# Data on CaAgGe (P-62m): biaxial strain in the (0001) plane and the resulting volume per atom

The volume per atom of CaAgGe (P-62m) is to be brought to 21.567 Å³, within 0.020 Å³, by adjusting the biaxial strain in the (0001) plane. Each setting is calculated with r2SCAN using VASP 6.6.1. Calculations are available only at the following settings: 0, +0.5, +1 and +1.5 %.

Starting at 0 %, the result is 21.437 Å³. As the result to date is too low, and because stretching a crystal usually gives it more volume, the search moves to +0.5 %. This gives 21.566 Å³. The result agrees with the target of 21.567 Å³ within the tolerance, so the search stops here.